### The mean nearest-neighbour distance of ZrNb7 (P2/m) as a function of the biaxial strain in the (100) plane

The aim here is to find the biaxial strain in the (100) plane at which ZrNb7 (P2/m) has a mean nearest-neighbour distance of 2.784 Å, to within 0.002 Å, using ADP in LAMMPS 22 Jul 2025. We can run calculations at -2.25, -1.5, -0.75 and 0 %, and at no other settings.

We start at 0 %, which gives 2.815 Å. It is well established that stretching a crystal usually moves its atoms apart. With the current value too high, the sensible next choice is -0.75 %, and it yields 2.803 Å. A linear estimate from the last two results puts the target near -1.94 %. We therefore run at -2.25 %, the closest available setting, and obtain 2.767 Å. A linear estimate through the two most recent results points to about -1.54 %. At -1.5 %, the nearest setting available, we get 2.785 Å. This meets the tolerance, and the search ends here, having taken four runs in total.